We vary the pressure for Ta3VSe10 (Amm2). The goal is a lattice parameter c of 11.8057 Å, within 0.0080 Å. The calculations use PET-OMat-S+D3(BJ) in UPET. The calculations can be done only at 0, 0.5, 1 and 1.5 GPa.

A first run at 1.5 GPa gives 11.7138 Å. The result so far is too low. We know that pressure usually shortens the lattice parameters. So the next run uses 1 GPa. It gives 11.7573 Å. Draw a straight line through the last two results. It meets the target near 0.44 GPa. The closest setting we can use is 0.5 GPa, which gives 11.8079 Å. This value is close enough to the target. No further runs are needed.

The following table summarizes each run from the steps above. Rows appear in the order of the calculations.

```
pressure (GPa)	c (Å)
1.5	11.7138
1	11.7573
0.5	11.8079
```